At which biaxial strain in the (001) plane does the mean nearest-neighbour distance of CoSi (P2_13) reach 2.304 Å, within 0.001 Å? To answer this, we ran PBEsol calculations in VASP 6.6.1. Runs exist for -0.5, 0, +0.5 and +1 % and for no other settings.

We start at 0 %, which gives 2.298 Å. So far the result is too low. We know that stretching a crystal usually moves its atoms apart, so the search moves to +0.5 %. That run gives 2.301 Å. Going by a straight line through the last two runs, the target should be at about +1.00 %. Running at the nearest setting, +1 %, gives 2.304 Å. This is close enough to the target of 2.304 Å, and the search ends after three runs.